For Na2S (Pnma), which thickness of a film with (001) faces brings the ionisation energy to 3.811 eV, give or take 0.040 eV? We find out by running PBEsol in VASP 6.6.1. Only the settings 4.2, 8.3, 12.5 and 16.6 Å can actually be computed here.

At 16.6 Å, the first result is 3.941 eV. We started at the edge of the range and landed too high. From here the search can only go one way, so we try 12.5 Å. This gives 3.919 eV.

That step went the right way but not far enough, so we go further, to 8.3 Å. It gives 3.793 eV. This is within the tolerance, and no further runs are needed.